The task: find the pressure at which LaCuO2 (R-3m) has a lattice parameter a of 3.73 Å, within 0.02 Å. We calculate with r2SCAN in GPAW 26.7.0. The answer has to come from a fixed set of settings, because runs are possible only at 0, 4, 8 and 16 GPa.

We start with 0 GPa and obtain 3.85 Å. The last value is too high, and pressure usually shortens the lattice parameters. So we step to 4 GPa, where the calculation returns 3.80 Å. A linear estimate from the last two runs points to about 9.6 GPa. We run at 8 GPa, the closest setting we have, and get 3.76 Å. That brings us closer without reaching the target. We go further, to 16 GPa, which gives 3.68 Å. We find no setting within the tolerance. The results for 8 GPa and 16 GPa enclose the target, 3.73 Å, and 8 GPa lies closest at 3.76 Å. Drawing a straight line between the two, we estimate the target at about 11.0 GPa.